In-plane stress of NiCu2Sn (Cmcm) tuned by biaxial strain in the (001) plane

Calculations with PBE in VASP 6.6.1 were used to find the biaxial strain in the (001) plane that brought the in-plane stress of NiCu2Sn (Cmcm) to −1.1 GPa, within 0.2 GPa. We could run the calculations at -1, -0.5, +0.5 and +1 %, and at no other settings.

Run 1 was made at −1 % and gave −2.0 GPa. Result too low. Because more stretching needs more tensile stress, the search moved to −0.5 %, which returned −1.0 GPa. The search ended here, since the result was inside the tolerance. Total: two runs. An interpolation between the runs put the exact value of −1.1 GPa at about −0.550 %.